At which strain along [010] under uniaxial stress does WMoO4 (Cmmm) have a density of 8.72 g/cm³? A deviation of up to 0.01 g/cm³ is accepted. The search uses r2SCAN calculations run in the unnamed code. The set of accessible settings is limited to -1.5, -0.75, 0, +0.75 and +1.5 %.

At 0 %, the first run gives 8.68 g/cm³. The current value is too low. It is known that stretching a crystal usually lowers its density. The next setting is chosen on that basis. The run uses −1.5 %. It gives 8.76 g/cm³.

By a straight line through the last two points, the target lies near −0.75 %. −0.75 % is the nearest setting available. It yields 8.72 g/cm³. The target of 8.72 g/cm³ is met within the tolerance. The search stops here.